# Screening crystals that contain gallium by lattice thermal conductivity at 300 K

This search asks which of 10 crystals that contain gallium has a lattice thermal conductivity at 300 K of 27 W/(m K), within 1 W/(m K). We calculate the lattice thermal conductivity at 300 K with r2SCAN in VASP, one candidate at a time. Earlier calculations supply these values of the Debye temperature for the candidates:

```
candidate           elastic Debye temperature (K)
GaB2SbAs2 (P3m1)                            461.0
AlGaIn2Sb4 (P-4m2)                          237.8
GaAlAs2 (P-4m2)                             374.9
Al2GaSbAs2 (P3m1)                           339.9
GaAs (zinc blende)                          343.8
Ga4As3P (P-43m)                             370.1
AlGaIn2As4 (P-4m2)                          301.3
GaAlP2 (R3m)                                499.8
GaAlSb2 (R3m)                               278.8
GaAlAs2 (R3m)                               372.5
```

In earlier results, crystals that contain gallium whose Debye temperature is higher mostly show a lattice thermal conductivity at 300 K that is higher. The choice of candidates relies on this.

1. The first candidate is AlGaIn2Sb4, with a lattice thermal conductivity at 300 K of 15 W/(m K).
2. To raise the value, the next candidate is AlGaIn2As4, with a higher Debye temperature of 301.3 K. It gives 20 W/(m K).
3. From a straight line through the last two points, the target lies at a Debye temperature near 390.2 K. The nearest remaining crystal, GaAlAs2 (P-4m2) at 374.9 K, returns 44 W/(m K).
4. A linear estimate from the last two results places the target near a Debye temperature of 322.8 K. The closest remaining candidate is Al2GaSbAs2, at 339.9 K, which yields 29 W/(m K).

The search ends without a match. The results so far and the rule that guides the search indicate that the wanted crystal should have a Debye temperature between 301.3 K and 339.9 K, but no untried candidate falls in that range. The closest result is that of Al2GaSbAs2, at 29 W/(m K).